The goal is a crystal with a longitudinal speed of sound of 4.91 km/s. A deviation of up to 0.09 km/s is accepted. There are 8 crystals of space group P-6m2 to choose from. We calculate them one by one with SevenNet-l3i5 in SevenNet.

The following table lists the volume per atom of the candidates. All values come from earlier calculations.

| candidate | volume per atom (Å³) |
|---|---|
| Sr2NiCuSb2 | 25.8 |
| TaVN2 | 10.0 |
| Sr2NiCuP2 | 20.5 |
| La2HS2F | 19.1 |
| TaNb2CN2 | 11.3 |
| Nb2WCN2 | 11.1 |
| Sr2NiCuAs2 | 22.2 |
| AlGaIn2S6 | 21.5 |

Earlier results for crystals of space group P-6m2 show that those with a larger volume per atom mostly have a lower longitudinal speed of sound. This guides the choice of candidate.

The search begins with Sr2NiCuSb2, which gives a longitudinal speed of sound of 3.80 km/s. This is too low. So a crystal with a smaller volume per atom is next: Sr2NiCuP2, with a volume per atom of 20.5 Å³. It gives 4.89 km/s. This meets the target of 4.91 km/s, so the search ends here.